To find a crystal among 9 crystals that contain indium with a band gap of 0.168 eV (within 0.040 eV), candidates were calculated one after another at the PBEsol level using VASP. The geometries were taken from earlier relaxations performed with PBE.

The following table lists the mean atomic mass, already known, for each of the candidates.

```
candidate          mean atomic mass (u)
Al5GaInAs6P (Cm)                   57.1
Y2Sc2AlIn3N8 (P2)                  47.0
Al2GaIn2P5 (R3m)                   50.8
In2TeS2 (C2)                       84.3
In3Au8Bi (P-6m2)                  177.4
InAlSb2 (P3m1)                     96.3
AlGaIn2N4 (Pmm2)                   47.8
Zr2InTe3 (P-3m1)                  113.3
ZnAlInO4 (R3m)                     38.7
```

Since earlier results for crystals that contain indium show that a higher mean atomic mass mostly goes with a smaller band gap, the candidates are chosen with this in mind.

For the first candidate, In3Au8Bi, the calculation gives 0.000 eV.

With the result below the target, we turned to Zr2InTe3, whose mean atomic mass of 113.3 u is lower, and found 0.000 eV.

Since the result falls short of the target, we moved to a lower mean atomic mass and calculated InAlSb2 (96.3 u), obtaining 0.195 eV.

The search therefore ends with this crystal, which is the one that was sought.